Finding the strain along [110] under uniaxial stress at which NaF (rock salt) reaches a set volume per atom

Search over strain along [110] under uniaxial stress for NaF (rock salt). Target volume per atom: 13.291 Å³ within 0.010 Å³. Each run is a PBE calculation in ABINIT 10.8.3. The choice is limited to -2, -1, 0, +1 and +2 %. Runs at other settings are not possible.

Starting point: 0 %. Result: 13.154 Å³.

Current value: too low. Since stretching a crystal usually gives it more volume, the search moves toward +2 %. The run at +2 % gives 13.288 Å³.

This is within the tolerance. The search ends here.